Here's a search for the share of S replaced by Se at which Bi2Sb2Te3S3 (Cm) has a band gap of 0.307 eV (tolerance 0.009 eV). All runs are PBE+D3(BJ), done in VASP. We can only run at 0, 16.7, 50, 83.3 and 100 %, which means the closest match among those is the best we can report.

The first setting tried is 16.7 %, which gives 0.365 eV.

Too high. With only one point it isn't clear which way to move, so I tried 50 % next and got 0.307 eV. Good enough, as it's inside the tolerance, and the search ends there.